Finding the right share of Ta replaced by Nb for a chosen volume per atom in Ta2O5 (Pbam)

We look for the share of Ta replaced by Nb that gives Ta2O5 (Pbam) a volume per atom of 17.921 Å³, within 0.010 Å³. Each run is a PBE calculation in VASP. Runs were possible at a fixed set of settings only. These were 0, 25, 50, 75 and 100 %.

A first calculation at 50 % gives 17.879 Å³. That is too low. One run does not show which way to go, so we try 25 %. It gives 17.928 Å³. The target is reached, and the search ends after two runs. To hit 17.921 Å³ exactly, the setting would be roughly 28.6 %, judging by interpolation between the runs.